## Selecting from crystals that contain zinc by maximum zone-centre phonon frequency without LO shift

We seek, among 9 crystals that contain zinc, one with a maximum zone-centre phonon frequency without LO shift of 318.7 cm⁻¹ (tolerance 20.0 cm⁻¹). Candidates are calculated one by one with SevenNet-0 in SevenNet 0.13.0. The following table lists the mean nearest-neighbour distance for each candidate, taken from earlier calculations.

| candidate | structure | mean nearest-neighbour distance (Å) |
|---|---|---|
| Ba4ZnCdSn2 | R-3m | 3.615 |
| ZnIn6SiN8 | P3m1 | 1.997 |
| CaZnO2 | I4_1/amd | 2.111 |
| MgZnSn4O10 | Amm2 | 2.043 |
| Zn2Al3InO8 | R-3m | 1.967 |
| ZnCdSnO4 | Imma | 2.088 |
| MgZnIn4O8 | F-43m | 2.099 |
| MgZnCd2S4 | Pmmm | 2.661 |
| HfZnO3 | R-3 | 2.046 |

Earlier results suggest that, for crystals that contain zinc, a larger mean nearest-neighbour distance usually comes with a lower maximum zone-centre phonon frequency without LO shift, so we choose accordingly.

First, MgZnSn4O10: 698.7 cm⁻¹.

Too high, so MgZnCd2S4 is tried next, with its larger mean nearest-neighbour distance of 2.661 Å. Result: 291.1 cm⁻¹.

Too low. We therefore take CaZnO2, whose mean nearest-neighbour distance is smaller (2.111 Å), and obtain 475.1 cm⁻¹.

Result: no crystal found. On the evidence so far and the rule behind the search, the mean nearest-neighbour distance of the crystal sought is expected to lie between 2.111 Å and 2.661 Å. The remaining candidates all fall outside this range. For reference, the closest value was 291.1 cm⁻¹, obtained for MgZnCd2S4.